## Finding the biaxial strain in the (001) plane that gives TlCuSe2 (I-42d) a set density

For TlCuSe2 (I-42d), we search for the biaxial strain in the (001) plane that brings the density to 7.08 g/cm³. A result within 0.01 g/cm³ counts as a match. The method is PBEsol, and the program is GPAW 26.7.0. Only the following settings are possible for the runs: -0.75, 0, +0.75 and +1.5 %.

The first result, at +0.75 %, is 7.00 g/cm³. The result was too low, so the setting had to change. From physics, stretching a crystal usually lowers its density. This points to −0.75 %, which gave 7.07 g/cm³. So the target of 7.08 g/cm³ is met within the tolerance. It took two runs.